Target: a mean nearest-neighbour distance of 1.8855 Å for SiC (P6_3mc), within 0.0020 Å. Setting: biaxial strain in the (0001) plane. Method: PBEsol in VASP. Calculations are available only at -2, -1, 0, +1 and +2 %.

Run one uses -1 % and gives 1.8722 Å.

Because stretching a crystal usually moves its atoms apart, a result that is too low points to 0 %. That setting gives 1.8862 Å. This is within the tolerance of the target, so the search stops.